Of 15 crystals that contain selenium, which reaches an elastic constant C33 of 108.2 GPa, within 4.0 GPa? Calculations with MACE-MPA-0 in MACE answer this, one candidate at a time. For each candidate, the volume per atom from earlier calculations is:

```json
[
  {"candidate": "Mg2CdSnSe4", "structure": "P4/mmm", "volume per atom (Å³)": 23.5},
  {"candidate": "Sc2Se2S", "structure": "P-6m2", "volume per atom (Å³)": 25.5},
  {"candidate": "CaSeO4", "structure": "P6_222", "volume per atom (Å³)": 17.2},
  {"candidate": "Cd6SeS5", "structure": "P-3m1", "volume per atom (Å³)": 21.3},
  {"candidate": "Mg4BeSe5", "structure": "I-4", "volume per atom (Å³)": 25.0},
  {"candidate": "MgPbSeS", "structure": "P3m1", "volume per atom (Å³)": 31.5},
  {"candidate": "In3AgSe2N2", "structure": "P-4m2", "volume per atom (Å³)": 21.6},
  {"candidate": "ZnSnSeS", "structure": "R3m", "volume per atom (Å³)": 28.5},
  {"candidate": "BaHfSe2", "structure": "R3m", "volume per atom (Å³)": 34.8},
  {"candidate": "Mg4ZnSe5", "structure": "I4/m", "volume per atom (Å³)": 20.5},
  {"candidate": "In2CuBiSe2", "structure": "I-4m2", "volume per atom (Å³)": 29.7},
  {"candidate": "Zn4BeSe5", "structure": "I-4", "volume per atom (Å³)": 22.4},
  {"candidate": "CrAgSeS", "structure": "R3m", "volume per atom (Å³)": 20.2},
  {"candidate": "Mg6TeSeO12", "structure": "R-3", "volume per atom (Å³)": 11.0},
  {"candidate": "Zn4Te2SeS", "structure": "R3m", "volume per atom (Å³)": 25.9}
]
```

For crystals that contain selenium, earlier results link a larger volume per atom to a lower elastic constant C33 in most cases. The choice follows this rule.

ZnSnSeS is calculated first and gives 41.6 GPa. The value falls short of the target, so the next candidate has a smaller volume per atom. CrAgSeS, at 20.2 Å³, gives 139.6 GPa. Following a linear estimate, the target should lie at a volume per atom of about 22.9 Å³. No remaining crystal is closer to this than Zn4BeSe5, at 22.4 Å³. Its result is 85.8 GPa. The last two results, joined by a straight line, suggest a volume per atom of about 21.5 Å³. The nearest candidate still available is In3AgSe2N2 at 21.6 Å³. It gives 109.5 GPa. This meets the target within the tolerance, so the search ends here with this crystal.